Finding the pressure at which HfWSe5 (I4mm) has the required density

At which pressure does the density of HfWSe5 (I4mm) reach 4.626 g/cm³, within 0.020 g/cm³? This is answered with PET-OMat-S calculations in UPET. Calculations can be carried out only at the following settings: 0, 1, 2 and 3 GPa.

The search starts at 0 GPa, which gives 4.403 g/cm³.

It is known that pressure raises the density. With the current value too low, the search moves to 2 GPa, and the run returns 4.637 g/cm³. Here the result falls within the tolerance, which concludes the search.